This search varies the share of Sb replaced by As for NaSc3HgSb4 (P-43m). The target volume per atom is 27.55 Å³, within 0.30 Å³. Each run is a calculation with PBE in the unnamed plane-wave code. Runs are possible only at 0, 25, 50, 75 and 100 %.

The first run, at 0 %, gives 33.98 Å³. The value from the first run is too high. That run used an extreme setting, so only one direction is left. We take 25 % next. The result is 32.11 Å³. Drawing a straight line through the last two results points to about 86 %. The next run is at 75 %, the nearest possible. It gives 28.99 Å³. From the last two runs, a straight line puts the target at about 98 %. At 100 %, the closest setting, the run gives 27.62 Å³. The result is close enough to the target. No further run is needed.

All runs described above are given below, in order.

```json
[
  {"share replaced (%)": 0, "volume per atom (Å³)": 33.98},
  {"share replaced (%)": 25, "volume per atom (Å³)": 32.11},
  {"share replaced (%)": 75, "volume per atom (Å³)": 28.99},
  {"share replaced (%)": 100, "volume per atom (Å³)": 27.62}
]
```